To identify a crystal with an effective electron mass of 0.105 mₑ (tolerance 0.010 mₑ) among 10 crystals that contain zinc, candidates were calculated sequentially with PBE in VASP. Values of band gap for each candidate, from earlier calculations, are listed below.

| candidate | band gap (eV) |
|---|---|
| Mg4ZnHg3Te6Se2 (Cm) | 0.62 |
| Mg2Zn3Cd2HgTe8 (Cm) | 0.82 |
| Mg2ZnCdTe4 (Cm) | 1.33 |
| Mg5ZnSi2O10 (C2/m) | 3.10 |
| Zn3HgS4 (Cm) | 1.09 |
| Mg2ZnCdTe4 (P1) | 1.33 |
| MgZnCdS3 (Cmc2_1) | 1.93 |
| Zn2GaIn3O8 (Cm) | 0.80 |
| MgZr4ZnO10 (Amm2) | 4.25 |
| MgZn2HgSe4 (Pmm2) | 0.64 |

Earlier results for crystals that contain zinc show that those with a larger band gap mostly have a larger effective electron mass. This guides the choice of candidates.

1. The search starts with MgZnCdS3, which gives 0.200 mₑ.
2. The result exceeds the target. The next candidate has a smaller band gap: Mg2ZnCdTe4 (Cm) (1.33 eV), which gives 0.130 mₑ.
3. Fitting a straight line to the last two points, the target corresponds to a band gap near 1.12 eV. Zn3HgS4, at 1.09 eV, is the nearest candidate left and yields 0.128 mₑ.
4. Above target. Next is Mg2Zn3Cd2HgTe8, with a smaller band gap (0.82 eV). Result: 0.079 mₑ.

Search status: closed, no match. Expected band gap of the wanted crystal: 0.82 eV to 1.09 eV, as inferred from the completed runs and the search rule. Untried candidates in this interval: none. Closest result: Zn3HgS4, with 0.128 mₑ.